The aim was a density of 4.109 g/cm³ for Al2CuB6 (C2/m), within 0.009 g/cm³, by adjusting the biaxial strain in the (001) plane. All runs were PBEsol calculations in VASP 6.6.1. The calculations can only be run at -3.6, -2.4, -1.2 and 0 %.

To begin with I did a run at -2.4 % and got 4.092 g/cm³. Because stretching a crystal usually lowers its density, a value that is too low tells you which side of the range to search. I therefore went to -3.6 % and got 4.137 g/cm³. So the search ends without a match. The target, 4.109 g/cm³, falls between the results for the neighbouring settings -3.6 % and -2.4 %, and neither is within the tolerance. The closest result is 4.092 g/cm³, for -2.4 %. On a straight line between the two, the target would be met at about -2.9 %.